Using PBE in VASP, candidates among 16 crystals that contain niobium are calculated one by one until one has a density within 0.200 g/cm³ of 4.744 g/cm³. Known in advance is the mean atomic mass of every candidate:

```
candidate            mean atomic mass (u)
NbMnSi (P-62m)                      58.64
Na8NbGaO8 (C2/m)                    26.36
TiNbAl2 (P4/mmm)                    48.68
Ba4ScNbSe8 (C2/m)                   94.21
NbVWO6 (Cm)                         47.08
ZrHf2NbO8 (Pmm2)                    55.76
Rb2TaNbO6 (P4/mmm)                  54.08
TaNbCo4 (P-6m2)                     84.93
HfTiTaNbO8 (P-1)                    52.35
ZrHfNbCN2 (Pmmn)                    67.11
Nb2SnC (P6_3/mmc)                   79.13
LuNbSi2O8 (I-4m2)                   37.67
NbCr2CN2 (P3m1)                     39.49
Ti2NbAl3Co2 (Pmm2)                  48.43
ZrTaNb2N4 (Cm)                      64.25
Li2NbNi3O8 (P6_3mc)                 29.35
```

Earlier results for crystals that contain niobium show that those with a higher mean atomic mass mostly have a higher density. This guides the choice of the next candidate.

First comes NbVWO6. Its density is 6.616 g/cm³. Since the value is too high, the search moves to a lower mean atomic mass. The choice is Li2NbNi3O8 (29.35 u), which gives 4.870 g/cm³. That matches the target of 4.744 g/cm³, and the search stops after two runs.